### Tuning the in-plane stress of Al2GaIn3N6 (P3m1) by biaxial strain in the (11-20) plane

The aim is to find the biaxial strain in the (11-20) plane at which Al2GaIn3N6 (P3m1) has an in-plane stress of -7.344 GPa, within 0.700 GPa. Method: PET-OMat-S in UPET 0.3.1. The available settings are -2.4, -1.2, +1.2 and +2.4 %, and no others can be run.

A run at +2.4 % yields 6.807 GPa. So far the result is too high. Because more stretching needs more tensile stress, the search moves to +1.2 %, which gives 3.457 GPa.

A straight line through the last two runs reaches the target at about -2.7 %. The nearest available setting is -2.4 %, which gives -6.931 GPa. That result is close enough to -7.344 GPa. The search stops after three runs.